## Screening of crystals that contain rhenium for a set elastic constant C11

This search looks among 9 crystals that contain rhenium for an elastic constant C11 of 130 GPa, within 20 GPa, calculating one candidate at a time with r2SCAN in the unnamed plane-wave code.

Each candidate's formation energy, known from earlier calculations, is given in the following table.

| candidate | formation energy (eV/atom) |
|---|---|
| Sr2LiReO6 (Fm-3m) | -2.5737 |
| Re2W3 (R-3m) | 0.0528 |
| LiRePb2O6 (Fm-3m) | -1.6452 |
| Ba2LiReO6 (Fm-3m) | -2.5925 |
| Fe7RhRe4Si4 (P-43m) | 0.0601 |
| Ca2LiReO6 (Fm-3m) | -2.4741 |
| NbRe2 (CdI2 type) | -0.0739 |
| ReO3 (ReO3 type) | -1.7570 |
| ReW3 (P4_2/mmc) | 0.1326 |

For crystals that contain rhenium, earlier results indicate that the elastic constant C11 is mostly higher where the formation energy is higher, which informs the choice of candidate. Starting with ReW3, the elastic constant C11 comes out as 602 GPa. Too high. Next comes Ca2LiReO6, whose formation energy is lower at -2.4741 eV/atom, and it gives 184 GPa. Ba2LiReO6 follows, as its formation energy of -2.5925 eV/atom is lower and the last result was too high. The result is 133 GPa. Here the result falls within the tolerance, identifying this crystal as the one looked for.